The aim is to find the share of C replaced by B at which the lattice parameter a of Ti2Ta2NbC5 (C2/m) reaches 10.4135 Å, within 0.0030 Å. This is determined by a series of PBE calculations in Quantum ESPRESSO. Within this study, a crystal can be evaluated at 0, 6.67, 10 and 20 % only.

At 20 %, the initial calculation yields 10.4541 Å.

The initial calculation was made at an extreme setting and produced a value above the target. This leaves only settings on one side, and the search proceeds to 6.67 %, for which the result is 10.4040 Å.

A linear estimate from the two latest runs gives approximately 9.2 %. The nearest available setting is 10 %, where the result is 10.4121 Å.

This agrees with the target of 10.4135 Å within the tolerance, and the search ends after three runs.